Locating a target maximum gap near the Fermi level among antimony-doped crystals

The question here is which of 11 antimony-doped crystals has a maximum gap near the Fermi level of 0.4 eV, within 0.1 eV. The maximum gap near the Fermi level is calculated with PBE in the unnamed plane-wave code, one candidate at a time.

We begin from the distance to the site's neighbours of each candidate, known from earlier calculations and shown in the table below.

| candidate | crystal structure | defect | mean distance to neighbours (Å) |
|---|---|---|---|
| Si7Ge8Sn | Cm | Sb-doped, cell of 32 atoms | 2.684 |
| TiSiO4 | P2 | Sb-doped, cell of 36 atoms | 1.977 |
| WSiO4 | I-4m2 | Sb-doped, cell of 24 atoms | 2.133 |
| ZnSnO3 | C2/m | Sb-doped, cell of 30 atoms | 2.150 |
| SiO2 | P4_2/mnm | Sb-doped, cell of 24 atoms | 2.052 |
| Ge4Te3S | Cm | Sb-doped, cell of 32 atoms | 2.792 |
| Ti3Si3N8 | P-6 | Sb-doped, cell of 42 atoms | 2.074 |
| BeCdTeSe | P3m1 | Sb-doped, cell of 36 atoms | 2.562 |
| ZrSi2Ge2SnN8 | Pm | Sb-doped, cell of 42 atoms | 2.096 |
| MgZnSn4O10 | Amm2 | Sb-doped, cell of 48 atoms | 2.059 |
| NbWTe4 | – | Sb-doped, sheet, cell of 36 atoms | 2.801 |

For antimony-doped crystals, a larger distance to the site's neighbours mostly goes with a smaller maximum gap near the Fermi level, as earlier results show. We use this to choose among the candidates. The first candidate is Sb-doped WSiO4, and its maximum gap near the Fermi level comes out as 0.9 eV. Since the result is too high, we move to Sb-doped BeCdTeSe, whose distance to the site's neighbours of 2.562 Å is larger. Its result is 1.0 eV. Against expectation, Sb-doped BeCdTeSe moved away from the target, a reminder that the distance to the site's neighbours is only a rough guide. Being above the target, this points to a larger distance to the site's neighbours, so we try Sb-doped NbWTe4 at 2.801 Å. It yields 0.5 eV. This is the crystal that was sought, so the search ends here.